**Tuning the lattice parameter c of Ge2SeS (Pmc2_1) by share of Se replaced by Te**

For Ge2SeS (Pmc2_1), the share of Se replaced by Te is varied until the lattice parameter c comes within 0.020 Å of 10.838 Å, with each setting calculated in VASP 6.6.1 at the rev-vdW-DF2 level. The available settings are limited to 0, 25, 50, 75 and 100 %, and no runs are possible at other values.

Starting at 100 %, the first result is 11.161 Å. With the first run made at a limit of the range and its value too high, settings on only one side are left for consideration. 50 % is selected next. The result is 10.933 Å. A linear estimate places the target at about 29 %. Since 25 % is the nearest setting available, the next run is made there, with a result of 10.851 Å. The target is thereby met within the tolerance, so no further runs are made.